This example asks at which biaxial strain in the (110) plane the volume per atom of Co3Cu (I4/mmm) equals 11.31 Å³, to within 0.02 Å³. We answer it by calculations in UPET 0.3.1 with PET-OMat-S. Calculations are available only at the following settings: -1.6, -0.8, 0, +0.8 and +1.6 %.

At 0 %, the first calculation gives 11.10 Å³. The value so far is too low. Since stretching a crystal usually gives it more volume, the next setting should lie on the side this indicates, so we try +0.8 %. It gives 11.21 Å³.

If we draw a straight line through the last two results, it meets the target near +1.53 %. We run at +1.6 %, the closest setting available, and obtain 11.32 Å³. The result lies within the tolerance, so no further runs are needed.

The runs described above are set out in the next table, in the same order in which they were carried out.

| strain (%) | volume per atom (Å³) |
|---|---|
| 0 | 11.10 |
| 0.8 | 11.21 |
| 1.6 | 11.32 |